# Screening of films with (10-11) faces by surface energy

This section describes a search among 14 films with (10-11) faces for a surface energy of 0.658 J/m², with a tolerance of 0.060 J/m². Calculations are performed with EAM in LAMMPS 22 Jul 2025, one candidate at a time. The following table lists the mean nearest-neighbour distance of every candidate, as known from earlier calculations.

| candidate | crystal structure | film | mean nearest-neighbour distance (Å) |
|---|---|---|---|
| FeNi2Pt2(10-11) | R-3m | 4.6 Å | 2.4555 |
| Cu3Pd2(10-11) | R-3m | 7.0 Å | 2.5357 |
| FeCu4(10-11) | R-3m | 4.4 Å | 2.4246 |
| AlCu(10-11) | R-3m | 4.8 Å | 2.4539 |
| Ru(10-11) | hcp | 6.1 Å | 2.6396 |
| Al(10-11) | P6_3/mmc | 7.8 Å | 2.7943 |
| Zr(10-11) | hcp | 12.1 Å | 3.1560 |
| Ag2Au(10-11) | CdI2 type | 4.8 Å | 2.7780 |
| Cu3Pt2(10-11) | R-3m | 9.2 Å | 2.5343 |
| AgAu(10-11) | R-3m | 7.5 Å | 2.7711 |
| Re(10-11) | hcp | 10.5 Å | 2.7074 |
| Cu4Au(10-11) | R-3m | 4.6 Å | 2.4856 |
| Al4Ag(10-11) | R-3m | 5.0 Å | 2.6993 |
| Ag(10-11) | R-3m | 7.4 Å | 2.8546 |

Earlier results for films with (10-11) faces show that those with a larger mean nearest-neighbour distance mostly have a lower surface energy. This is used to guide the choice of candidates.

As the first candidate, FeNi2Pt2(10-11) is calculated, and its surface energy comes out as 2.194 J/m². A larger mean nearest-neighbour distance is sought in the next candidate because the last result lies above the target. This leads to Ag(10-11), with 2.8546 Å, which gives 0.652 J/m². This crystal is therefore accepted as the one looked for, and the search is concluded.